The aim is to find the shear strain between [110] and [001] at which the minimum direct gap of BaZrO3 (cubic perovskite) reaches 3.310 eV, to within 0.010 eV. This is answered with PBEsol calculations in PySCF. Note on method: the structures were relaxed with r2SCAN ahead of, and independently of, the calculations reported here. Calculations can be run only at the following settings: 0, +1.5, +3 and +4.5 %.

The first run, at +3 %, gives 3.134 eV.

Since the result falls short of the target and one run alone cannot indicate the direction, a second run at 0 % is made. This gives 3.306 eV.

The target is reached to within tolerance, and the search ends.